For Al3Ag (C2/m), the thickness of a film with (010) faces giving a surface energy of 0.810 J/m² within 0.004 J/m² is sought through PBE calculations in Quantum ESPRESSO. Within this study, simulations are restricted to 4.4, 5.9, 7.4 and 8.9 Å.

We start at 5.9 Å and obtain 0.868 J/m².

This is too high, and one run does not indicate the direction, so a second run at 8.9 Å follows. It gives 0.808 J/m². Since this matches the target of 0.810 J/m² within the tolerance, no further runs are needed.